Search among crystals that contain indium for a specified maximum atomic spin moment

A maximum atomic spin moment of 4.04 μB, to within 0.20 μB, is sought among 14 crystals that contain indium. One candidate at a time is calculated with PBE+U in VASP. Values of the volume per atom are available for all candidates from earlier calculations. They are set out in the following table.

```
candidate             volume per atom (Å³)
Li2V3InO8 (C2/m)                     11.55
EuIn6Ni3 (Pmmn)                      20.64
K2Cr2In2O7 (P-3m1)                   24.84
EuIn2Co9 (P4/mbm)                    14.08
EuLuInAu2 (P4_2/mnm)                 24.64
SrEu2In4Sn (Cmcm)                    31.24
MnInF4 (I4/mcm)                      16.19
LiMn4InO10 (Pm)                      12.48
Ca2In2FeO6 (C2/m)                    13.84
Gd4ZrAl9In6 (R-3m)                   21.62
Mn2InBiO6 (R3)                       12.42
SrInFeF7 (C2/c)                      14.07
Na2MnInF7 (Ima2)                     15.04
SrMnInO4 (Pnma)                      16.15
```

Earlier results for crystals that contain indium show that a larger volume per atom mostly goes with a larger maximum atomic spin moment. This is used to guide the choice of candidates.

The first candidate is EuIn6Ni3, and its maximum atomic spin moment comes out as 6.73 μB. Too high a value calls for a smaller volume per atom, and Li2V3InO8, with 11.55 Å³, is calculated next, yielding 1.85 μB. A straight line through the last two results puts the target at a volume per atom of about 15.63 Å³. Of the candidates left, SrMnInO4 comes nearest, at 16.15 Å³. It gives 2.17 μB. The value falls short of the target. Next, MnInF4 is chosen for its larger volume per atom (16.19 Å³), and 3.87 μB is obtained. This crystal is accordingly taken as the one that was looked for, and no further crystals are examined.